Among crystals of space group P6_322: which crystal has the volume per atom we need

Which of 10 crystals of space group P6_322 has a volume per atom of 16.3 Å³, within 0.4 Å³? We calculate the volume per atom with PBE in VASP, one candidate at a time.

Here is the mean atomic mass of each candidate. These values are already known.

| candidate | mean atomic mass (u) |
|---|---|
| Al3C | 23.24 |
| AlAs3 | 62.94 |
| MoH3 | 24.74 |
| Zr3S | 76.43 |
| Ga2SnO4 | 46.02 |
| Ge3S | 62.49 |
| Zr4HfGe3 | 95.16 |
| Sn3O | 93.03 |
| Mo3H | 72.21 |
| Hf3H | 134.12 |

Earlier results for crystals of space group P6_322 show that those with a higher mean atomic mass mostly have a larger volume per atom. We use this to guide the choice. First candidate: Ge3S. Its volume per atom is 21.2 Å³. We are above the target. So we look for a lower mean atomic mass. Al3C, at 23.24 u, gives 13.5 Å³. The linear estimate from the last two results is a mean atomic mass of about 37.51 u. Ga2SnO4, at 46.02 u, is the nearest one left. Its result is 15.4 Å³. After three runs, the search stops here without a match. The results so far, read together with the rule that guided the search, put the wanted mean atomic mass between 46.02 u and 62.49 u. None of the untried candidates falls in that range. The closest result was for Ga2SnO4, at 15.4 Å³.